This search looks among 15 crystals of space group P-3m1 for a band gap of 0.66 eV, within 0.10 eV, calculating one candidate at a time with HSE06 in VASP. Relaxation of the structures had been done with PBE+D3(BJ) in advance. For every candidate, the mean atomic mass is known in advance:

| candidate | mean atomic mass (u) |
|---|---|
| WAsBr | 112.89 |
| SiSn4Se10 | 86.18 |
| Hf2SnSe6 | 105.50 |
| Nb2SnS6 | 55.21 |
| WMoSe2S2 | 83.64 |
| TiSn2Te6 | 116.77 |
| Al2InN3 | 35.13 |
| GaTlTeSe | 120.17 |
| PtSn2Te6 | 133.12 |
| HfVS4 | 59.61 |
| GaInTe2 | 109.94 |
| In2SeS | 85.17 |
| YAl2N3 | 30.82 |
| Sc2SeS2 | 46.60 |
| Zn2Al2S5 | 38.34 |

Earlier results for crystals of space group P-3m1 show that those with a higher mean atomic mass mostly have a smaller band gap, and this guides the choice.

1. For the first candidate, GaTlTeSe, the result is 0.00 eV.
2. Too low. Next comes SiSn4Se10, whose mean atomic mass is lower at 86.18 u, and it gives 0.87 eV.
3. Hf2SnSe6 follows, as its mean atomic mass of 105.50 u is higher and the last result was too high. The result is 0.96 eV.
4. With Hf2SnSe6, the result moved away from the target, against expectation from mean atomic mass. Other factors play a part, and the search goes on. Since the result is too high, TiSn2Te6 is chosen for its higher mean atomic mass (116.77 u). It gives 0.00 eV.
5. Drawing a straight line through the last two results points to a mean atomic mass of about 109.02 u. GaInTe2, with 109.94 u, is nearest among those left and gives 0.65 eV.

The search is complete, since this crystal's result is within the tolerance.